The task is to find one of 10 crystals of three elements whose effective electron mass is 1.635 mₑ, within 0.100 mₑ. The effective electron mass is obtained from calculations with HLE17 in VASP 6.6.1, made for a single candidate at a time. Before these calculations were made, the structures had been relaxed with a different method, HSE06. The band gap of each candidate is already known from earlier calculations and is listed in the following table.

```json
[
  {"candidate": "ZnSiAs2", "structure": "I-42d", "band gap (eV)": 1.3},
  {"candidate": "HfPbN2", "structure": "P4/nmm", "band gap (eV)": 1.2},
  {"candidate": "Pb2TeSe", "structure": "P4/mmm", "band gap (eV)": 0.9},
  {"candidate": "Pt8SeS7", "structure": "P1", "band gap (eV)": 0.3},
  {"candidate": "TaNbO5", "structure": "Cm", "band gap (eV)": 3.0},
  {"candidate": "Cs2PtCl6", "structure": "Fm-3m", "band gap (eV)": 2.4},
  {"candidate": "LaTaO4", "structure": "Cmc2_1", "band gap (eV)": 2.9},
  {"candidate": "Zr3TiO8", "structure": "I-42m", "band gap (eV)": 3.4},
  {"candidate": "InAgS2", "structure": "I-42d", "band gap (eV)": 1.5},
  {"candidate": "ScAgS2", "structure": "I-42d", "band gap (eV)": 2.3}
]
```

Earlier results for crystals of three elements show that those with a larger band gap mostly have a larger effective electron mass as well, and this guides the choice among the candidates.

1. A first calculation, for InAgS2, gives 0.215 mₑ.
2. As the last result is too low, we move to ScAgS2, whose band gap is larger at 2.3 eV, and obtain 1.596 mₑ.

This is the crystal that was sought, and the search ends here.